## Volume per atom of AlRu (CsCl type) as a function of biaxial strain in the (110) plane

The workflow varies the biaxial strain in the (110) plane for AlRu (CsCl type). It stops when the calculated volume per atom is within 0.030 Å³ of 13.119 Å³. All runs use r2SCAN in VASP. Only the settings -1.5, -0.75, 0, +0.75 and +1.5 % are available for runs.

The search starts at 0 %. The result is 13.259 Å³. The value so far is too high. Since stretching a crystal usually gives it more volume, the next setting is taken from the side this points to. That setting is -0.75 %. It gives 13.131 Å³. This meets the tolerance. The workflow ends the search.